We want the biaxial strain in the (001) plane that brings the minimum optical phonon frequency of ScAl2GaN4 (P-42m) to 205.2 cm⁻¹. A deviation of up to 0.5 cm⁻¹ is accepted. The runs use PBEsol, in VASP. Calculations can be run at 0, +1.2, +2.4 and +3.6 %, and at no other setting.

We start at 0 %. The result is 206.7 cm⁻¹. Starting at an extreme setting gave a value that was too high. Only one direction is now open. The next run uses +1.2 % and returns 204.3 cm⁻¹. We stop here with no setting found. Between the neighbours 0 % and +1.2 %, the results straddle 205.2 cm⁻¹. Neither is within the tolerance. +1.2 % is nearest, giving 204.3 cm⁻¹. A straight line through both results hits the target at around +0.8 %.